## How we set the volume per atom of HfSi4Ge4C (R3m) by changing the pressure

What we set out to find was the pressure that brought the volume per atom of HfSi4Ge4C (R3m) to 17.3 Å³ within 0.1 Å³, using AM05 calculations in SIESTA. Only the settings 0, 2.5, 5 and 7.5 GPa are admissible for the calculations.

To begin with we ran at 0 GPa, and the result was 19.1 Å³.

At this point the value was too high. We knew that pressure lowers the volume per atom, so we moved to 5 GPa, which gave 17.7 Å³.

We drew a straight line through the last two points, which hit the target near 6.4 GPa. We ran at 7.5 GPa, the closest setting we had, and got 17.2 Å³.

That landed within the tolerance, which ended the search.